Selecting from crystals of space group P-43m by their bulk moduli

Which of 12 crystals of space group P-43m has a bulk modulus of 155.75 GPa, within 5.00 GPa? To answer this, PBEsol calculations are run in VASP 6.6.1 on one candidate after another.

For each candidate, the mean nearest-neighbour distance is already known from earlier calculations. These values are listed below.

```
candidate,mean nearest-neighbour distance (Å)
In4BiP3,2.613
Sc3AlN4,1.997
Ga4As3P,2.405
Si3As4,2.403
Hg3PbSe4,2.707
In4SbP3,2.597
In4AsP3,2.561
Cd3HgTe4,2.813
MgZn3S4,2.341
Mg4Ni3AgSb4,2.627
MgZn3Se4,2.463
Si3GeC4,1.901
```

Among crystals of space group P-43m, earlier results show that those with a larger mean nearest-neighbour distance mostly have a lower bulk modulus. This trend guided the choice of candidates.

The first calculation is made for Cd3HgTe4 and gives 41.53 GPa. The value falls short of the target, and the search therefore moves to a smaller mean nearest-neighbour distance. For MgZn3S4, with a mean nearest-neighbour distance of 2.341 Å, the result is 72.13 GPa. As this is below the target, the next candidate is Si3GeC4, whose mean nearest-neighbour distance of 1.901 Å is smaller. Its calculation yields 212.44 GPa. A straight line through the last two results puts the target at a mean nearest-neighbour distance of about 2.079 Å. Of the remaining candidates, Sc3AlN4 comes nearest, with 1.997 Å, and it gives 158.24 GPa. With this result the search is complete: this crystal is the one that was looked for, and it took four runs to find it.